Finding a crystal with a given density of states near the Fermi level among films with (010) faces that contain tungsten

Which of 9 films with (010) faces that contain tungsten has a density of states near the Fermi level of 0.931 states/eV per atom, within 0.030 states/eV per atom? To answer this, PBEsol calculations are run in the unnamed plane-wave code on one candidate after another.

The mean nearest-neighbour distance of each candidate, known from earlier calculations, is listed in the table below.

| candidate | crystal structure | film | mean nearest-neighbour distance (Å) |
|---|---|---|---|
| W3Si4Ge2(010) | C2/m | 4.6 Å | 2.52 |
| CuWO4(010) | P2/c | 5.5 Å | 1.86 |
| TaW(010) | P2/m | 6.8 Å | 2.71 |
| W3Mo2(010) | Fmmm | 6.7 Å | 2.66 |
| WP2(010) | Cmc2_1 | 22.3 Å | 2.27 |
| WMo2(010) | C2/m | 6.6 Å | 2.65 |
| NbW2SiGe5(010) | Cm | 7.0 Å | 2.59 |
| MnW(010) | Cmm2 | 8.5 Å | 2.50 |
| TaW3Mo(010) | Fmm2 | 6.7 Å | 2.69 |

Among films with (010) faces that contain tungsten, earlier results show that those with a larger mean nearest-neighbour distance mostly also have a higher density of states near the Fermi level. This trend guided the choice of candidates.

The search begins with WP2(010), for which the calculation gives 0.288 states/eV per atom. The value falls short of the target, and the search therefore moves to a larger mean nearest-neighbour distance. For TaW3Mo(010), with a mean nearest-neighbour distance of 2.69 Å, the result is 0.864 states/eV per atom. This is too low, so a crystal with a larger mean nearest-neighbour distance is tried next: TaW(010), whose mean nearest-neighbour distance is 2.71 Å. It gives 0.927 states/eV per atom. The result agrees with the target of 0.931 states/eV per atom within the tolerance, and the search among the crystals ends here.